Question: at which biaxial strain in the (0001) plane does the mean nearest-neighbour distance of TiMoN2 (P6_3/mmc) reach 2.127 Å, within 0.001 Å? The answer is obtained from PBE calculations in the unnamed code. Calculations are available only at -3, -2, -1 and 0 %.

Run 1: −1 %, result 2.145 Å. It is known that stretching a crystal usually moves its atoms apart. As the value so far is too high, the search continued with −2 %. The result was 2.136 Å. A straight line through the last two runs reaches the target at about −3.0 %. The nearest available setting is −3 %, which gives 2.127 Å. This meets the target within the tolerance. No further runs were made.